Calculations with MACE-MPA-0 in MACE are used to search 14 crystals that contain arsenic. The target is a Debye temperature of 333 K, with a tolerance of 10 K. One candidate is calculated at a time. Earlier calculations give the mean nearest-neighbour distance for every candidate. The following table lists them.

| candidate | structure | mean nearest-neighbour distance (Å) |
|---|---|---|
| Ba3Zn3As2TeO14 | P321 | 1.9374 |
| TiAs | rock salt | 2.5679 |
| Na6SbAsO8 | P23 | 2.0225 |
| Al4Ga3As7 | R3m | 2.4773 |
| Al2Ga3InAs3N3 | P31m | 2.1113 |
| B4SbAsP2 | Pmm2 | 2.0379 |
| GaB6As | C2 | 1.8195 |
| RbPb2AsBr2 | P-6m2 | 3.2351 |
| VFeAs2 | Pmn2_1 | 2.4080 |
| La3Au3As4 | I-43d | 2.8407 |
| InAsO4 | Cmmm | 1.9074 |
| AlGaSbAs | P3m1 | 2.5459 |
| TiMnBiAs | P3m1 | 2.6393 |
| RbMg4As2P | P4/mmm | 2.7803 |

Among crystals that contain arsenic, a larger mean nearest-neighbour distance mostly goes with a lower Debye temperature. We use this to guide the search.

We begin with RbPb2AsBr2. The result is 139 K. The value is too low. A smaller mean nearest-neighbour distance is called for, so AlGaSbAs comes next (2.5459 Å). The result is 270 K. A linear estimate from the last two results points to a mean nearest-neighbour distance near 2.2145 Å. The closest candidate left is Al2Ga3InAs3N3, with 2.1113 Å. Its value is 337 K. This is the crystal we were looking for.